Crystals of space group Fm-3m that contain oxygen screened for lattice parameter a

To identify a crystal with a lattice parameter a of 8.219 Å (tolerance 0.030 Å) among 14 crystals of space group Fm-3m that contain oxygen, candidates were calculated sequentially with PBEsol in Quantum ESPRESSO.

Candidates and their known mean atomic masses:

```
candidate  mean atomic mass (u)
NaLaZr2O6                 44.03
Ba2TiNbO6                 51.14
TiSnPb2O6                 67.70
Ca6SiGeO2                 37.32
Sr2TiReO6                 50.53
ZrHfCd2O6                 59.05
Ba2TaInO6                 66.64
K2NbVO6                   31.80
KLaHf2O6                  63.10
Ca2MgSO6                  23.25
Li2NbVO6                  25.37
Na2NbVO6                  28.58
Sr2TaAlO6                 47.92
LiRePb2O6                 70.35
```

In earlier results for crystals of space group Fm-3m that contain oxygen, mean atomic mass and lattice parameter a mostly increase together. Candidates are chosen accordingly.

The search starts with Sr2TaAlO6, which gives 7.772 Å.

Too low. Moving to a higher mean atomic mass, the next run is KLaHf2O6 (mean atomic mass 63.10 u), with a result of 8.191 Å.

The crystal therefore matches the target, and no further candidates are needed.